The question is what pressure brings the change in volume per atom of NaAuC2N2 (R-3) to -10.5 %, give or take 1.0 %. It is settled by r2SCAN+rVV10 calculations in VASP. The choice is restricted to 2.5, 5, 7.5 and 10 GPa.

The search begins at 2.5 GPa, which gives -7.9 %.

The first run used the setting at one end of the range, and its value was too high. Only settings on one side remain, so 7.5 GPa is next. It gives -16.7 %.

A straight line through the last two runs reaches the target at about 4.0 GPa. The nearest available setting, 5 GPa, gives -12.8 %.

Closest result: 5 GPa, at -12.8 %. It is still outside the tolerance. The target of -10.5 % falls between the results for the neighbouring settings 2.5 GPa and 5 GPa, and a straight line between them reaches it at about 3.8 GPa. No setting fits.

Each run is listed below in the order it was done.

\begin{tabular}{lr}
\hline
pressure (GPa) & change in volume (\%) \\
\hline
2.5 & -7.9 \\
7.5 & -16.7 \\
5 & -12.8 \\
\hline
\end{tabular}